We have 10 crystals of space group P2/m to choose from. We want one with a density of 8.649 g/cm³, give or take 0.400 g/cm³. Each candidate is calculated in turn with PBE in VASP 6.6.1. For each candidate we already know the mean atomic mass. The table lists it.

```
candidate   mean atomic mass (u)
Ti2CoRuSi8                    40
CoNi2IrSi8                    49
Cu3AuSn4                     108
Au3PdSn4                     147
MgAl5                         27
Ag3Pt                        130
AlW3                         145
Co3NiTe4                      93
WMoN                          98
TaNb2VO8                      45
```

Earlier results give us a rule of thumb for crystals of space group P2/m. When the mean atomic mass is higher, the density is mostly higher too. This guides which candidate we try.

The first candidate is Ti2CoRuSi8. Its density comes out as 4.359 g/cm³. Too low. The next candidate should have a higher mean atomic mass. We choose Co3NiTe4, whose mean atomic mass is 93 u, and get 8.692 g/cm³. So the search ends here, after two runs. This is the crystal we wanted.